# Crystals of space group P6_3/mmc: selection by maximum zone-centre phonon frequency without LO shift

Sought: a crystal, out of 12 crystals of space group P6_3/mmc, whose maximum zone-centre phonon frequency without LO shift is within 20 cm⁻¹ of 326 cm⁻¹. Method: PBEsol. Program: VASP. One candidate per run.

Each candidate is listed with its mean atomic mass, which is already known.

```
candidate,mean atomic mass (u)
AlInS3,47.6
KLiTe2,75.3
LiInC,44.6
NaLiS,20.7
AlC,19.5
AlInCd2O5,49.6
BaLiSb,88.7
K2S,36.8
TiO2,26.6
KLiTe,57.9
BaNa2,61.1
ScInS3,51.2
```

For crystals of space group P6_3/mmc, earlier results indicate that the maximum zone-centre phonon frequency without LO shift is mostly lower when the mean atomic mass is higher. This is used to select candidates.

The search begins with TiO2, for which the calculated maximum zone-centre phonon frequency without LO shift is 1003 cm⁻¹. The result is too high. BaLiSb, with a higher mean atomic mass of 88.7 u, follows and gives 334 cm⁻¹. This meets the target within the tolerance, and the search among the crystals ends here.